Among 14 crystals of four elements, we looked for one with a band gap of 4.1 eV, within 0.2 eV. The band gap was calculated with r2SCAN+rVV10+SOC in the unnamed plane-wave code, candidate by candidate. Earlier work had computed the mean nearest-neighbour distance for all candidates. The values follow.

| candidate | mean nearest-neighbour distance (Å) |
|---|---|
| TaNbAl10Pt4 (Cmmm) | 2.60 |
| InGe2BiS5 (P3m1) | 2.60 |
| ZnPbTeSe (R3m) | 2.68 |
| SiH9C3Cl (P2_1/m) | 1.22 |
| KMg2GaS4 (I-42m) | 2.42 |
| PbH9C3Cl (P2_1/m) | 1.28 |
| YSc2In2N5 (Imm2) | 2.28 |
| YSc2Al2N5 (Imm2) | 2.13 |
| Mg2GaAuS4 (I-42m) | 2.35 |
| TiSi8SnC10 (R3m) | 1.90 |
| NbWMo2S8 (P-6m2) | 2.42 |
| LaCuAuGe2 (I-4m2) | 2.67 |
| YSc2Ga2N5 (Imm2) | 2.17 |
| MgBeSi2As4 (I-4) | 2.35 |

Among crystals of four elements, a larger mean nearest-neighbour distance had mostly gone with a smaller band gap in earlier results. We used this to choose.

A first calculation on LaCuAuGe2 gave a band gap of 0.0 eV.

The value fell short, so we moved to a smaller mean nearest-neighbour distance. TiSi8SnC10, at 1.90 Å, gave 0.0 eV.

Below the target. A crystal with a smaller mean nearest-neighbour distance was needed. We took SiH9C3Cl (1.22 Å), which gave 6.4 eV.

That was too high. So a crystal with a larger mean nearest-neighbour distance came next: PbH9C3Cl, with 1.28 Å. It gave 4.0 eV.

This was the crystal we were looking for. The search stopped.